Which of 11 films that contain arsenic has a work function of 4.86 eV, within 0.05 eV? The work function is calculated with LDA in Quantum ESPRESSO 7.5 for one candidate at a time. The table below lists the mean nearest-neighbour distance of every candidate, taken from earlier calculations.

| candidate | crystal structure | film | mean nearest-neighbour distance (Å) |
|---|---|---|---|
| PdAs2(001) | C2/c | 8.0 Å | 2.429 |
| CrCoAs(100) | P4/nmm | 7.0 Å | 2.341 |
| AlB3As2P2(11-20) | R3m | 5.1 Å | 1.991 |
| WAs(110) | I4_1md | 3.5 Å | 2.470 |
| ZnSiAsP(11-20) | R3m | 5.7 Å | 2.247 |
| Sn2AsI(11-20) | R-3m | 6.4 Å | 2.878 |
| TaAs(100) | I4_1md | 5.1 Å | 2.540 |
| SbAs(11-20) | R3m | 4.0 Å | 2.673 |
| SrPtAs(11-20) | P6_3/mmc | 4.2 Å | 2.586 |
| Al4InSbAs4(010) | Imm2 | 6.2 Å | 2.480 |
| YVAs4(100) | Pmn2_1 | 5.3 Å | 2.513 |

Among films that contain arsenic, a larger mean nearest-neighbour distance mostly goes with a smaller value of work function, according to earlier results. The search makes use of this.

1. Starting with AlB3As2P2(11-20), the work function is found to be 5.59 eV.
2. This result is too high, so the next candidate has a larger mean nearest-neighbour distance: CrCoAs(100), with 2.341 Å. It gives 4.83 eV.

This crystal fulfils the condition, which concludes the search.